The task is to find which of 13 crystals that contain ruthenium has a density of states near the Fermi level of 1.240 states/eV per atom, within 0.050 states/eV per atom. We calculate the density of states near the Fermi level one candidate at a time with PBEsol in VASP. These calculations use structures previously relaxed with PBE. We have the mean atomic mass for all candidates in advance, as listed here.

| candidate | mean atomic mass (u) |
|---|---|
| RhRu (C2/m) | 102.0 |
| NiPtRu3Si5 (P4mm) | 69.7 |
| TiRu (CsCl type) | 74.5 |
| Al2CuRu (P4/mmm) | 54.6 |
| Sr2HfRuO6 (P4/mmm) | 55.1 |
| Y2AlRuO6 (Fm-3m) | 40.2 |
| RuMo (CsCl type) | 98.5 |
| FeRu (Cmmm) | 78.5 |
| Pt4Ru (I4/mmm) | 176.3 |
| Cu2Ru3 (P-3m1) | 86.1 |
| CoRu4 (R-3m) | 92.6 |
| FeRu (R-3m) | 78.5 |
| TaAlNiRu (P4mm) | 91.9 |

Within crystals that contain ruthenium, a higher mean atomic mass mostly means a higher density of states near the Fermi level, as earlier results show. This trend steers the selection.

First, Al2CuRu yields 0.308 states/eV per atom.

Too low. The next choice is RhRu, with a higher mean atomic mass of 102.0 u, and it returns 1.184 states/eV per atom.

The result falls short of the target. We move to a higher mean atomic mass and take Pt4Ru (176.3 u), which yields 1.261 states/eV per atom.

This crystal satisfies the target of 1.240 states/eV per atom within the tolerance, and the search closes after three runs.